This search determines the biaxial strain in the (001) plane that brings the minimum direct gap of Cs2Pb2Br3Cl3 (P-4m2) to 1.77 eV, within 0.01 eV. Calculations use optB88-vdW and are performed in CP2K. Prior to these calculations, all structures were relaxed with PBEsol. Runs are available only at the following settings: -1, 0, +1 and +2 %.

Starting at 0 %, the result is 1.73 eV.

This is below the target. One run does not show in which direction to move, so a second run is made at +1 %. It gives 1.77 eV.

The result agrees with the target of 1.77 eV within the tolerance. The search is complete after two runs.